Target: a formation energy of -2.96 eV/atom, within 0.10 eV/atom, among 10 crystals of space group P-1. Each candidate is calculated separately with PBE in VASP. The mean atomic mass is already known for each candidate:

```
candidate     mean atomic mass (u)
AgSnF6                          43
RuP4                            45
PdBiSb                         146
TaAlO4                          45
NbAl9W2                         59
NaLiSc4Au2O8                    46
KBa3Cr8As8                      73
ZrTi2SiO8                       29
BiSbP2O10                       39
CoCuAs4                         70
```

The choice leans on earlier results for crystals of space group P-1, where a higher mean atomic mass has mostly meant a higher formation energy.

1. First candidate: NbAl9W2. Its formation energy comes out at -0.23 eV/atom.
2. Too high. Going to a lower mean atomic mass, I picked ZrTi2SiO8 (29 u), which gives -2.95 eV/atom.

ZrTi2SiO8 meets the target of -2.96 eV/atom with -2.95 eV/atom, after two runs.